For NiCu (P4/mmm), the biaxial strain in the (100) plane is sought at which the maximum zone-centre phonon frequency without LO shift equals 258.2 cm⁻¹ within a tolerance of 2.0 cm⁻¹. The maximum zone-centre phonon frequency without LO shift is calculated with PET-OMAD-S using UPET. Calculations are available only at 0, +1.5, +3 and +4.5 %.

The search begins at +1.5 %, where the result is 271.9 cm⁻¹. Since the result exceeds the target and the direction of the dependence is not yet known, a further run follows at +3 %. The result there is 257.1 cm⁻¹. The result meets the target of 258.2 cm⁻¹ within the tolerance, so the search stops after two runs. By interpolation between the runs, the exact target of 258.2 cm⁻¹ would correspond to about +2.89 %.